Finding the pressure at which PbS (rock salt) reaches a wanted minimum direct gap

We look for the pressure at which PbS (rock salt) has a minimum direct gap of 1.022 eV (to within 0.010 eV), using LAK in VASP. Runs can be performed at 0, 1.5, 3 and 4.5 GPa, but not at any intermediate setting.

The first calculation, at 0 GPa, yields 1.229 eV. The first run used an end setting of the range and gave a value that is too high, so only settings on one side remain. We therefore continue with 3 GPa, which gives 1.095 eV. The last two runs suggest, on a straight line, a setting of about 4.6 GPa. We use 4.5 GPa and get 1.027 eV. This lies within the tolerance, which completes the search.

The runs are gathered in the table that follows, in the order they were performed.

| pressure (GPa) | minimum direct gap (eV) |
|---|---|
| 0 | 1.229 |
| 3 | 1.095 |
| 4.5 | 1.027 |